Finding the strain along [110] under uniaxial stress that gives NaLaTi2O6 (P4/mmm) a target uniaxial stress

Here we search for the strain along [110] under uniaxial stress that brings the uniaxial stress of NaLaTi2O6 (P4/mmm) to −4.319 GPa within 0.400 GPa, using PET-OMAD-S+D3(BJ) in UPET 0.3.1. Keep in mind that runs are possible only at -1.6, -0.8, +0.8 and +1.6 %.

We start at +1.6 % and obtain 3.827 GPa.

So far the result is too high. We know that more stretching needs more tensile stress, and this tells us which side to move to. The next setting is −0.8 %, and it gives −2.051 GPa.

Fitting a straight line through the last two results gives about −1.73 %. The next run is at −1.6 %, as close as we can get, and it gives −4.057 GPa.

That is within the tolerance, and the search ends here.

For reference, all of these runs are collected here in the order they were carried out.

| strain (%) | uniaxial stress (GPa) |
|---|---|
| 1.6 | 3.827 |
| −0.8 | −2.051 |
| −1.6 | −4.057 |